We search 12 crystals of space group Imm2 that contain phosphorus for a mean nearest-neighbour distance of 2.48 Å, allowing a tolerance of 0.02 Å. Each candidate is treated individually with Quantum ESPRESSO 7.5 at the PBEsol level. The candidates and their known mean atomic mass are listed as follows.

| candidate | mean atomic mass (u) |
|---|---|
| GaIn2AsP2 | 73 |
| Ga2BAs2P | 55 |
| Ga2InSb2P | 88 |
| Al2BAsP2 | 34 |
| GaIn4Sb2P3 | 87 |
| Ga3Sb2P | 81 |
| B3PN2 | 15 |
| Al3Sb2P | 59 |
| In3Sb2P | 103 |
| Al2InP3 | 44 |
| Al4GaP5 | 33 |
| GaSb2P3 | 68 |

As earlier results for crystals of space group Imm2 that contain phosphorus show, candidates whose mean atomic mass is higher usually have a mean nearest-neighbour distance that is larger as well. The search is steered by this trend.

We begin with Al2BAsP2, for which the mean nearest-neighbour distance comes out as 2.13 Å. With the result too low, GaSb2P3 is selected for its higher mean atomic mass (68 u). Its calculated value is 2.49 Å. With this result, the desired crystal has been found after two runs in total.